Task: pick out, from 16 crystals that contain strontium, one with a mean nearest-neighbour distance of 2.191 Å (within 0.010 Å). The mean nearest-neighbour distance comes from CHGNet 0.3.0 runs in the chgnet package, one crystal per run.

The table below gives the known mean atomic mass of each candidate.

| candidate | structure | mean atomic mass (u) |
|---|---|---|
| SrZrO3 | Amm2 | 45 |
| BaSrPdO3 | Imm2 | 63 |
| Ba3SrNb2O9 | P6_3/mmc | 55 |
| SrCeO3 | P3m1 | 55 |
| BaSrHf2O6 | Fm-3m | 68 |
| SrMnO3 | P6_3/mmc | 38 |
| SrCuO2 | Cmcm | 46 |
| SrFeCO2 | P4/mmm | 37 |
| Sr3FeWO7 | I4mm | 51 |
| SrSnO3 | cubic perovskite | 51 |
| SrSnO3 | Pnma | 51 |
| Sr2NbSnO6 | P4/mmm | 48 |
| SrCu2O3 | Cmmm | 44 |
| Sr2ZrTiO6 | Amm2 | 41 |
| BaSrZr2O6 | Fm-3m | 50 |
| Sr2ScVO6 | P4/mmm | 37 |

In crystals that contain strontium, mean atomic mass and mean nearest-neighbour distance mostly move together. Those with a higher mean atomic mass tend to have a larger mean nearest-neighbour distance. We choose with this in mind.

Sr3FeWO7 comes first. Its mean nearest-neighbour distance is 2.110 Å. A higher mean atomic mass should bring the value up. So we try BaSrPdO3, at 63 u. The result is 2.245 Å. That is too high. So we pick a crystal with a lower mean atomic mass: Ba3SrNb2O9, whose mean atomic mass is 55 u. It gives 2.190 Å. This is the crystal we were looking for.